At which biaxial strain in the (100) plane does the volume per atom of W4Se3S5 (Cm) come to 19.227 Å³, within 0.050 Å³? Calculations with PBE+D3(BJ) in VASP are used to answer this. The available settings were limited to 0, +1, +2 and +3 %.

Starting at 0 %, the calculation gives 18.297 Å³. The value so far is too low. Since stretching a crystal usually gives it more volume, the next setting is +1 %, which gives 18.601 Å³. According to a straight line through the two latest runs, the target should be met near +3.1 %. The nearest setting, +3 %, gives 19.216 Å³. With this value inside the tolerance, the search stops after three runs.